Using HSE06 in the unnamed code, calculate the change in volume per atom of 10 indium-doped crystals one by one until one comes to 1.71 % within 0.10 %. From previous calculations, the distance to the site's neighbours of each candidate is as follows.

```
candidate,crystal structure,defect,mean distance to neighbours (Å)
Ba3Al3Ga2,P6_3/mmc,"In-doped, cell of 32 atoms",2.86
HgSe,zinc blende,"In-doped, cell of 32 atoms",2.64
BaMgAgGe2,I-4m2,"In-doped, cell of 45 atoms",2.84
GaAgTe2,I-42d,"In-doped, cell of 32 atoms",2.79
Cu3Au,Cu3Au type,"In-doped, cell of 32 atoms",2.70
ZnGeO3,R3c,"In-doped, cell of 40 atoms",2.07
MgGa3Ni4,R-3m,"In-doped, cell of 32 atoms",2.59
CoPtO2,R-3m,"In-doped, cell of 28 atoms",2.08
Ta2O5,C2/c,"In-doped, cell of 28 atoms",2.12
IrSn2,fluorite,"In-doped, cell of 24 atoms",2.79
```

Past results for indium-doped crystals: where the distance to the site's neighbours is larger, the change in volume per atom is mostly smaller. Choosing candidates on that basis. First candidate: In-doped Ba3Al3Ga2, change in volume per atom 1.22 %. Going to a smaller distance to the site's neighbours because the value is too low: In-doped Cu3Au, distance to the site's neighbours 2.70 Å, result 0.84 %. The result for In-doped Cu3Au moved away from the target, against the rule of thumb, so distance to the site's neighbours is not all that counts. Carrying on. Since the last result is too low, tried In-doped MgGa3Ni4 (a smaller distance to the site's neighbours, 2.59 Å) and got 1.66 %. This is the crystal sought (target 1.71 %). Search stopped after three runs.